Using PBEsol in VASP 6.6.1, the elastic constant C44 is calculated for one candidate after another, in order to find which of 12 crystals of space group R-3c reaches 116 GPa within 4 GPa. Earlier calculations give the following values of volume per atom for the candidates.

```
candidate,volume per atom (Å³)
ScBSe3,21.8
ScBS3,18.7
LiBiO3,12.0
LiWO3,10.5
MgGeO3,10.8
Al2Te3,26.5
CaCO3,12.2
LuBO3,11.2
ZnSe3C,19.8
LuInO3,13.8
TeO3,11.7
NaNO3,12.4
```

Among crystals of space group R-3c, the elastic constant C44 has in earlier results mostly fallen as the volume per atom rises, and the search is guided accordingly.

The first crystal calculated is LuBO3, with a result of 69 GPa. To raise the result, the search moves to a smaller volume per atom: LiWO3, with 10.5 Å³, gives 114 GPa. The result matches the target of 116 GPa within the tolerance, so this crystal is the one looked for, found after two runs.